The runs below seek the biaxial strain in the (010) plane at which Cd4P6ICl (C2) has a volume per atom of 23.03 Å³, within 0.04 Å³. All of them were carried out with r2SCAN in VASP. The settings available for runs are -1.6, -0.8, 0, +0.8 and +1.6 %, and each run uses exactly one of them.

The initial run is made at 0 % and gives 23.47 Å³. The result up to here was too high. Given that stretching a crystal usually gives it more volume, the appropriate next setting was -0.8 %, and it gave 23.25 Å³.

A linear estimate from the last two runs places the target near -1.60 %, so the next run is made at the nearest available setting, -1.6 %. It yields 23.05 Å³. That result lies close enough to the target of 23.03 Å³, and no further runs were needed.